Which of 12 crystals that contain strontium had an effective hole mass of 1.13 mₑ, to within 0.09 mₑ, was determined by calculating one candidate at a time with r2SCAN in VASP 6.6.1. Before these calculations, all structures had been relaxed using PBEsol. Before the search, the band gap of each candidate was known from earlier calculations. The values were these.

```
candidate   structure  band gap (eV)
SrMoO4         I4_1/a          4.100
SrTiAl2O6         R32          2.120
Sr2HfSnO6        P4/m          4.249
SrHf2PbSe6       Amm2          0.827
Sr2NbInO6      P4/mmm          0.385
SrHfTiPbO6       Pmm2          2.840
SrPbO2         P4/mmm          0.471
BaSrMg4Sb4       C2/m          1.233
Sr4GeBr4        P-43m          0.434
Sr2SeSO2          R3m          0.888
BaSrTiSnO6      F-43m          3.517
SrLa2TiO6         R32          2.517
```

Since earlier results for crystals that contain strontium had mostly paired a larger band gap with a larger effective hole mass, this relation was used to pick the next candidate.

The first candidate, SrHfTiPbO6, gave an effective hole mass of 0.56 mₑ. The result fell short of the target, and SrMoO4, whose band gap was 4.100 eV, was chosen for its larger band gap. It gave 2.47 mₑ. The linear estimate from the last two results pointed to a band gap of about 3.216 eV, and BaSrTiSnO6, whose band gap was 3.517 eV, came closest of the remaining crystals. It gave 1.10 mₑ. With this result, the crystal that had been sought was found after three runs.